For Ta3NbO10 (Amm2), the biaxial strain in the (001) plane giving an effective electron mass of 1.24 mₑ, with a tolerance of 0.02 mₑ, was searched for. The calculations were carried out at the PBEsol level using GPAW 26.7.0. Calculations can be performed only at the following settings: -3.6, -2.4, -1.2 and 0 %.

Initially, 0 % was used, and 0.86 mₑ was obtained.

A value below the target was obtained in the first run, which used a setting at one end of the range. The search is therefore continued on the one remaining side, with -1.2 %. The result is 0.95 mₑ.

The target was approached but not reached. The setting was therefore advanced to -2.4 %, which gave 1.07 mₑ.

A straight line through the last two runs reaches the target at about -4.1 %. The nearest available setting, -3.6 %, was used next and gave 1.25 mₑ.

This lies within the tolerance, and the search is ended.